In this example we ask which of 10 crystals of space group P3m1 has a Fermi velocity of 3.83 ×10⁵ m/s, within 0.30 ×10⁵ m/s. The Fermi velocity is calculated for one candidate at a time, using TPSS in VASP. It should be mentioned that the crystal structures were taken from an earlier relaxation with PBE. We already know the mean atomic mass of all candidates. It is listed below.

| candidate | mean atomic mass (u) |
|---|---|
| TiNbN2 | 42.20 |
| HfNbN2 | 74.85 |
| GaAuTe2 | 130.47 |
| TaNbN2 | 75.47 |
| Si3C | 24.07 |
| ReMo | 141.08 |
| Hg2BiBr | 172.52 |
| InAgSn | 113.80 |
| GaAuSe2 | 106.16 |
| InAuSn | 143.50 |

Among crystals of space group P3m1, a higher mean atomic mass has mostly gone together with a higher Fermi velocity in earlier results. This helps us decide which candidate to try next.

A first calculation is made for GaAuTe2. The result is 3.30 ×10⁵ m/s.

Since the value is too low, the next candidate should have a higher mean atomic mass. We take ReMo (141.08 u) and find 3.74 ×10⁵ m/s.

With this result we have found the crystal we were looking for, and no further candidates need to be examined.